# Locating a wanted transverse speed of sound among crystals of space group F-43m

The aim is to identify, among 15 crystals of space group F-43m, one with a transverse speed of sound of 3.0 km/s within 0.2 km/s, and to this end the candidates are calculated one at a time with PET-OMAD-S in UPET.

Already known for each candidate is the mean atomic mass, which the following table lists.

| candidate | mean atomic mass (u) |
|---|---|
| HfTlIrRu | 169 |
| TiNbMo2 | 83 |
| Si7PbC8 | 31 |
| TiAlIrRu | 92 |
| Si7GeC8 | 23 |
| ReTeS | 115 |
| LiMgPtSn | 86 |
| Si7SnC8 | 26 |
| TiTaAlW | 110 |
| TiSiO4 | 23 |
| NbRuMo2 | 96 |
| MgIn4CdSe8 | 88 |
| Cd8Te6SeS | 111 |
| HfTeS | 113 |
| MgAl4CdS8 | 36 |

For crystals of space group F-43m, earlier results indicate that a higher mean atomic mass mostly comes with a lower transverse speed of sound. This relation is used to direct the search.

For the first candidate, LiMgPtSn, the result is 2.1 km/s. Because the value is below the target, TiNbMo2 is tried next, since its mean atomic mass of 83 u is lower. It returns 2.3 km/s. This falls short of the target, and the search therefore turns to a crystal with a lower mean atomic mass, namely Si7PbC8 (31 u). Its result is 5.4 km/s. With the value too high, the next choice is MgAl4CdS8, which has a higher mean atomic mass of 36 u and gives 3.1 km/s. This is accordingly the crystal that the search set out to find.